# Finding the biaxial strain in the (001) plane at which SiGeO4 (P-42_1m) reaches a target density

The aim is the biaxial strain in the (001) plane that brings the density of SiGeO4 (P-42_1m) to 5.08 g/cm³, within 0.02 g/cm³. Calculations with rigid-ion Morse in LAMMPS answer this. Runs exist for -1.2, 0, +1.2 and +2.4 % and for no other setting.

At +1.2 %, the first run yields 5.05 g/cm³.

The value so far is too low. Since stretching a crystal usually lowers its density, the next setting is -1.2 %, which gives 5.21 g/cm³.

Since the target falls between the results at -1.2 % and +1.2 %, we run at 0 %, which lies between them, and obtain 5.13 g/cm³.

No setting meets the tolerance. The target 5.08 g/cm³ lies between the results for the neighbouring settings 0 % and +1.2 %, and neither is close enough. The closest is +1.2 %, with 5.05 g/cm³. Linear interpolation reaches the target at about +0.7 %.